Question: at which biaxial strain in the (001) plane does the strain normal to the plane of SiGe4 (Imma) reach -1.2 %, within 0.2 %? Calculations with PBEsol in VASP are used to answer it. Only the settings -3, -1.5, +1.5 and +3 % are accessible to the calculations.

At -3 %, the first calculation yields 2.3 %. The current value is too high. Since a crystal that is stretched in a plane usually gets thinner across it, the next run moves to +1.5 %, which gives -1.2 %. With this result inside the tolerance of the target, the search is complete.